The question addressed here is which of 12 crystals with the hcp structure has a phonon-limited resistivity at 300 K of 43 μΩ cm, within 2 μΩ cm. The phonon-limited resistivity at 300 K is calculated with r2SCAN in the unnamed code, one candidate at a time. The following table lists the Drude plasma energy of the candidates, taken from earlier calculations.

| candidate | Drude plasma energy (eV) |
|---|---|
| Hf | 4.29 |
| Na | 6.11 |
| Os | 8.62 |
| Ir | 9.44 |
| Lu | 4.09 |
| Li | 6.75 |
| Ru | 8.99 |
| Rh | 8.45 |
| Zr | 4.04 |
| Cu | 8.94 |
| Mg | 7.33 |
| Sc | 3.79 |

Among crystals with the hcp structure, a higher Drude plasma energy has mostly gone with a lower phonon-limited resistivity at 300 K in earlier results, and the search makes use of this.

A first calculation for Cu yields 2 μΩ cm. As the value falls short of the target, the next candidate is chosen with a lower Drude plasma energy. This is Hf (4.29 eV), which yields 27 μΩ cm. Since the value is too low, a candidate with a lower Drude plasma energy follows, namely Sc with 3.79 eV. The calculation gives 58 μΩ cm. A straight line through the last two results puts the target at a Drude plasma energy of about 4.03 eV. Of the remaining candidates, Zr comes nearest (4.04 eV), and it gives 42 μΩ cm. The result matches the target of 43 μΩ cm, so this is the crystal that was looked for.